The aim was to find the biaxial strain in the (110) plane at which the mean nearest-neighbour distance of YBi2ClO4 (P4/mmm) reached 2.410 Å, within 0.001 Å. This was answered with PET-OMat-S+D3(BJ) calculations in UPET 0.3.1. Runs were possible only at the following settings: 0, +0.75, +1.5 and +2.25 %.

The run at 0 % came first and gave 2.395 Å. So far the value had been too low. It is known that stretching a crystal usually moves its atoms apart. On that basis +1.5 % was chosen next, and it gave 2.405 Å. From the last two runs, a linear estimate pointed to about +2.25 %. At +2.25 %, the nearest setting available, the result was 2.410 Å. This was within the tolerance, and the search ended after three runs.

All runs described above are listed below in the order in which they were made.

```
strain (%)  mean nearest-neighbour distance (Å)
0                                         2.395
1.5                                       2.405
2.25                                      2.410
```